Setting the density of NiPdGe2 (Pmn2_1) by means of biaxial strain in the (001) plane

At which biaxial strain in the (001) plane does the density of NiPdGe2 (Pmn2_1) come to 9.062 g/cm³, within 0.010 g/cm³? The search answers this with PBEsol calculations in VASP. Calculations are available only at -4.5, -3, -1.5 and 0 %.

Run 1 is at 0 % and gives 8.854 g/cm³. A result that is too low calls for a change of setting. The change is chosen because stretching a crystal usually lowers its density. -1.5 % is taken next. It yields 8.964 g/cm³. A linear estimate from the last two runs puts the target near -2.8 %. The closest setting that can be used is -3 %. The run there gives 9.067 g/cm³. This is within the tolerance. The search ends here.